Calculations with PBEsol in the unnamed code are used to find the shear strain between [001] and [100] at which the mean nearest-neighbour distance of TiPd (Pmma) comes to 2.700 Å, to within 0.001 Å. Calculations are available only at 0, +1.12, +2.25 and +3.38 %.

The search begins at 0 %, where the result is 2.706 Å. A value that is too high at the very edge of the range leaves only one direction open. Accordingly, +2.25 % is tried next, with a result of 2.695 Å. The last two results, joined by a straight line, point to about +1.2 %. The nearest available setting is used, at +1.12 %, and gives 2.700 Å. The result meets the target of 2.700 Å within the tolerance, so the search stops after three runs.